# Candidates from crystals that contain hafnium with a prescribed Young's modulus

The aim of this search is to identify, among 12 crystals that contain hafnium, one whose Young's modulus equals 180.2 GPa to within 10.0 GPa. Each candidate was calculated individually with UPET at the PET-OMAD-S level. The table below gives the mean nearest-neighbour distance of each candidate, taken from earlier calculations.

```
candidate   structure  mean nearest-neighbour distance (Å)
HfTaWN3          P3m1                                2.178
Zr2HfWC4           Cm                                2.241
HfWSiC            R3m                                2.283
Hf3TiN4         Pm-3m                                2.217
HfVN2           P-6m2                                2.117
Hf2Ge2SeS        P4mm                                2.669
Hf2Si2PBr        P4mm                                2.645
HfTi           P4/mmm                                2.962
HfNb2MoAs4       Pmm2                                2.601
Hf4CN           I-4m2                                2.213
Hf3Ti2SiC6       P31m                                2.077
ZrHfCN           P3m1                                2.283
```

Previous results for crystals that contain hafnium show a general tendency for the Young's modulus to be lower when the mean nearest-neighbour distance is larger, and candidates were chosen with this in mind.

1. For HfNb2MoAs4, taken first, the result is 224.8 GPa.
2. This is too high, so a crystal with a larger mean nearest-neighbour distance was chosen next: Hf2Ge2SeS, with a mean nearest-neighbour distance of 2.669 Å. It gives 178.5 GPa.

This crystal meets the requirement, and no further candidates were examined.